At which share of Sc replaced by Al does the band gap of YSc5N6 (P2/m) reach 1.2 eV, within 0.1 eV? Calculations with PBE in SIESTA answer this. The structures used here were relaxed with PBEsol before these calculations were made. Only the values 0, 20, 60, 80 and 100 % can be sampled in the calculations.

At 100 %, the first run gives 1.9 eV.

Run one used the outermost setting, and the value came out too high. The remaining settings are all on one side. The search moved to 80 %. This run gave 1.3 eV.

This value is close enough to the target. The search is complete after two runs.